# Searching crystals that contain zirconium for a target band gap

This search looks for a band gap of 2.71 eV, within 0.10 eV, among 10 crystals that contain zirconium, calculating one candidate at a time with PBE in CP2K. All calculations use structures previously relaxed with PBEsol.

Known mean atomic masses of the candidates:

```
candidate	mean atomic mass (u)
ZrHfGe2O8 (Cm)	45
Zr3Al (Pm-3n)	75
BaZrAl2O6 (Imm2)	38
Zr3Hf (P-6m2)	113
Ba4ZrTi2SnO12 (Pmm2)	52
Ba3ZrSn2O9 (P4/mmm)	59
BaZrPI (R3m)	97
Zr3N4 (I-43d)	47
ZrPtSi4 (Amm2)	66
ZrHf3N4 (Cmmm)	85
```

In earlier results for crystals that contain zirconium, those with a higher mean atomic mass mostly have a smaller band gap. The choice of candidate follows this trend.

The first run, on Ba3ZrSn2O9, yields 1.36 eV. A lower mean atomic mass should raise the result, so BaZrAl2O6 (38 u) follows and gives 3.35 eV. Linear estimate: a mean atomic mass of about 45 u. Nearest remaining candidate: ZrHfGe2O8, at 45 u, giving 3.56 eV. Against the rule of thumb, ZrHfGe2O8 lands further from the target. The mean atomic mass alone does not decide the outcome, and the search continues. A higher mean atomic mass should lower the result, so Ba4ZrTi2SnO12 (52 u) follows and gives 2.73 eV. This crystal fits the target, and no further candidates are needed.